Selecting among crystals of space group I-42d that contain nitrogen by their band gap

The question addressed here is which of 10 crystals of space group I-42d that contain nitrogen reaches a band gap of 1.79 eV, allowing a deviation of 0.10 eV. Candidates were calculated singly with LDA in GPAW.

The table below gives, for each candidate, the volume per atom obtained in earlier calculations.

```
candidate	volume per atom (Å³)
InAlN2	12.37
YGaN2	12.81
CuBiN2	13.92
CuSbN2	12.67
NaPN2	10.56
CuAsN2	10.79
GaInN2	13.11
NaSbN2	14.74
MgSiN2	10.41
CuPN2	9.27
```

Among crystals of space group I-42d that contain nitrogen, a larger volume per atom has in earlier results mostly gone together with a smaller band gap, and the search makes use of this.

1. The value obtained for InAlN2, the starting candidate, is 1.54 eV.
2. To raise the result, a candidate with a smaller volume per atom is needed. CuAsN2, at 10.79 Å³, gives 0.00 eV.
3. The result for CuAsN2 does not follow the expected trend and moves away from the target. The volume per atom is therefore only a partial guide, and further candidates are considered. To raise the result, a candidate with a smaller volume per atom is needed. CuPN2, at 9.27 Å³, gives 1.83 eV.

With 1.83 eV, CuPN2 reaches the target of 1.79 eV after three runs.